## Identification of a crystal with a prescribed longitudinal speed of sound among crystals that contain gallium

To identify which of 13 crystals that contain gallium reaches a longitudinal speed of sound of 5.50 km/s within 0.10 km/s, the longitudinal speed of sound is calculated candidate by candidate with MACE-MPA-0+D3(BJ) as implemented in MACE. Earlier calculations provide the mean nearest-neighbour distance for each candidate, as summarized below.

| candidate | structure | mean nearest-neighbour distance (Å) |
|---|---|---|
| Al3Ga2InAs2P4 | P1 | 2.3891 |
| AlGa2InSbP3 | Pm | 2.4184 |
| AlGa3In2Sb6 | Cm | 2.6769 |
| Sc2GaInO6 | Cm | 1.9530 |
| Zn2Al2GaInO8 | C2/m | 1.9645 |
| Al2GaInSe6 | R3 | 2.5321 |
| GaIn3As3P | Amm2 | 2.5462 |
| AlGa3In2As6 | C222 | 2.4972 |
| GaIn3AsP3 | Pm | 2.4819 |
| Zn2Ga2CdO6 | R3m | 1.9955 |
| ScGaO3 | R3c | 1.9659 |
| ScGa3O6 | R3 | 1.9501 |
| Al2GaInO6 | R3 | 1.9109 |

In earlier results for crystals that contain gallium, crystals with a larger mean nearest-neighbour distance were mostly found to have a lower longitudinal speed of sound, and this was taken into account in choosing the next candidate.

The search is begun with GaIn3AsP3, giving 4.74 km/s. This result is too low, so a crystal with a smaller mean nearest-neighbour distance is taken next: Al3Ga2InAs2P4, with a mean nearest-neighbour distance of 2.3891 Å. It gives 6.06 km/s. A straight line through the last two results places the target at a mean nearest-neighbour distance of about 2.4285 Å. Of the remaining candidates, AlGa2InSbP3 comes nearest (2.4184 Å) and gives 5.01 km/s. After three runs, the search was concluded without a match. A mean nearest-neighbour distance between 2.3891 Å and 2.4184 Å is indicated for the sought crystal by the guiding rule and the data collected, but no untried candidate lies within that range. The nearest result was that of AlGa2InSbP3, 5.01 km/s.